The aim is to find, among 10 crystals of space group P4/mmm that contain carbon, one with a density of 14.36 g/cm³ (tolerance 0.20 g/cm³). Candidates are calculated one by one using MACE-MPA-0 in MACE. The candidates and their previously known mean atomic mass are listed here.

```
candidate  mean atomic mass (u)
Al3Ni9C                      48
In3Ni9C                      68
ZrTaPC                       79
GeSiC2                       31
TiNbCN                       42
Ti6AlInC2                    45
TiZnCo6C2                    49
Ga3Ni9C                      58
TiTaC2                       63
FeRe2SnC                    112
```

Earlier work on crystals of space group P4/mmm that contain carbon suggests that their mean atomic masses and densities mostly rise together, a higher mean atomic mass going with a higher density. That guided the selection here.

First candidate: GeSiC2, 5.27 g/cm³.

With the result too low, the next choice is FeRe2SnC, which has a higher mean atomic mass (112 u). The calculation gives 14.32 g/cm³.

The result lies within the tolerance, which makes this the crystal being looked for.